We want the biaxial strain in the (001) plane at which LiInO (P4/mmm) has a volume per atom of 13.57 Å³. A deviation of up to 0.02 Å³ is acceptable. The calculations use r2SCAN in the unnamed code. The allowed settings are 0, +0.5, +1 and +1.5 %, and no others.

Start with a run at +1 %. This gives 13.52 Å³. Physics helps here: stretching a crystal usually gives it more volume. The current value is too low. So we move to +1.5 %. Its result is 13.64 Å³. We cannot hit 13.57 Å³ with any available setting. The two neighbours +1 % and +1.5 % bracket it, but both fall outside the tolerance. The closer one is +1 %, which gives 13.52 Å³. By linear interpolation, the target corresponds to about +1.21 %.